To find the biaxial strain in its plane that brings the electron affinity of VClO (single layer) to 5.772 eV (tolerance 0.010 eV), we ran a series of r2SCAN calculations in VASP. Only the settings 0, +1.2, +2.4 and +4.8 % are accessible in the present set of runs.

A first calculation at +2.4 % results in 5.637 eV. To establish a direction after this too-low value, we calculated at +4.8 %, obtaining 5.772 eV. No further settings were tried, as this value falls within the tolerance. The search thus required two runs.